The lattice parameter c of AlIn5P6 (Pmm2) depends on the share of P replaced by As. We look for the share of P replaced by As at which it equals 5.9748 Å, within 0.0100 Å. All runs use r2SCAN in GPAW. The allowed settings are 0, 33.3, 66.7, 83.3 and 100 %, and no others.

We begin at 100 %. The result is 6.0142 Å.

The first setting lies at the end of the range. Its value is too high. So the search continues on the one side that is left, with 66.7 %. This gives 5.9471 Å.

The linear estimate is 80 %. Of the available settings, 83.3 % is nearest. It yields 5.9743 Å.

The tolerance is met. The search took three runs.